Among 9 crystals of space group Pmm2, we look for one whose mean nearest-neighbour distance is 2.6564 Å, give or take 0.0200 Å, using MACE-MPA-0 in MACE 0.3.16 to calculate one candidate after another. The mean atomic masses of all candidates are known from the start:

```json
[
  {"candidate": "BaSrZr2O6", "mean atomic mass (u)": 50},
  {"candidate": "Hf2TiTaSi4", "mean atomic mass (u)": 87},
  {"candidate": "BC2N", "mean atomic mass (u)": 12},
  {"candidate": "Ti2TaCo8Ni", "mean atomic mass (u)": 67},
  {"candidate": "Co2NiRh", "mean atomic mass (u)": 70},
  {"candidate": "Zr4SeO7", "mean atomic mass (u)": 46},
  {"candidate": "Si5Pb3", "mean atomic mass (u)": 95},
  {"candidate": "LaTi2BiO6", "mean atomic mass (u)": 54},
  {"candidate": "Mn2Ni6Pd3Pt", "mean atomic mass (u)": 81}
]
```

The search is guided by earlier results for crystals of space group Pmm2, in which a higher mean atomic mass usually came with a larger mean nearest-neighbour distance.

For BaSrZr2O6, the first candidate, the result is 2.2428 Å. The value is below the target, so the next choice is Mn2Ni6Pd3Pt, with a higher mean atomic mass of 81 u, and it gives 2.5840 Å. A straight-line estimate from the last two runs calls for a mean atomic mass of around 88 u. Next comes Hf2TiTaSi4, the nearest remaining candidate at 87 u, which gives 2.6487 Å. That is close enough to the target to end the search, after three runs, with this crystal.